### Finding the share of Ga replaced by In at which Ga3AsP2 (Cmc2_1) reaches a chosen band gap

The aim here is to find the share of Ga replaced by In at which the band gap of Ga3AsP2 (Cmc2_1) reaches 0.37 eV, within 0.03 eV. This is done with calculations using PBEsol in VASP 6.6.1. No settings other than 0, 16.7, 66.7, 83.3 and 100 % can be used in the calculations.

The first run, at 66.7 %, gives 0.59 eV. Because the result is too high and the direction is not yet known, a second run is made at 16.7 %. This gives 0.90 eV. The last step went the wrong way, so the next run is at 83.3 %, on the other side. It gives 0.38 eV. With 0.38 eV at 83.3 %, the target is met, and the search ends after three runs.